Calculations with PBE in SIESTA were run for Al2Cu (antifluorite) to find the pressure giving a minimum optical phonon frequency of 330.77 cm⁻¹, within 4.00 cm⁻¹. The available settings were 0, 5, 10 and 20 GPa, and no runs were made at other values.

The search began with a run at 0 GPa and a result of 255.87 cm⁻¹. The opening run sat at one end of the range of settings, and its result was too low. That left settings on one side only, and the run at 10 GPa that followed gave 294.85 cm⁻¹. The last two runs, joined by a straight line, pointed to about 19.2 GPa. The next run was therefore made at 20 GPa, the nearest available setting, and gave 329.12 cm⁻¹. This was close enough to the target, and we stopped the search at that point.